Finding the biaxial strain in the (001) plane that gives CaV4CuO12 (P-1) a chosen volume per atom

The question: at which biaxial strain in the (001) plane does the volume per atom of CaV4CuO12 (P-1) reach 14.234 Å³, within 0.030 Å³? Calculations with PET-OMat-S in UPET 0.3.1 answer it. Runs are available only at -1.5, -0.75, 0, +0.75 and +1.5 %.

First run: at 0 %, the result is 14.141 Å³. So far the value is too low. We know that stretching a crystal usually gives it more volume. The search therefore moves to +1.5 %. The result is 14.485 Å³.

Draw a straight line through the last two results. It meets the target near +0.41 %. We run the nearest setting, +0.75 %, and get 14.305 Å³. Consider the neighbours 0 % and +0.75 %. One result lies below 14.234 Å³, the other above. Both lie outside the tolerance. The closer of the two is +0.75 %, at 14.305 Å³. Drawing a straight line between them gives about +0.43 % for the target.